The band gap is to be calculated, candidate by candidate, for 8 crystals of space group R3 that contain oxygen until one matches 3.272 eV within 0.050 eV. All runs use revTPSS in VASP 6.6.1.

Below, each candidate is given with its formation energy from prior calculations.

| candidate | formation energy (eV/atom) |
|---|---|
| Al3InO6 | -2.6717 |
| Li2SnTeO6 | -1.6180 |
| Li2ZrTeO6 | -2.1515 |
| Sc3Ga3WO12 | -2.5358 |
| Al3Ga3WO12 | -2.2789 |
| Ga3In3WO12 | -1.7324 |
| Li2TiTeO6 | -2.0323 |
| Li2HfTeO6 | -2.1864 |

Guided by earlier results for crystals of space group R3 that contain oxygen, in which the band gap is mostly smaller where the formation energy is higher, the search proceeds accordingly.

The search begins with Li2TiTeO6. Its calculated band gap is 2.533 eV.

Since the value lies below the target, we choose Sc3Ga3WO12, a crystal with a lower formation energy (-2.5358 eV/atom). It returns 3.265 eV.

The search concludes with this crystal, which matches the target.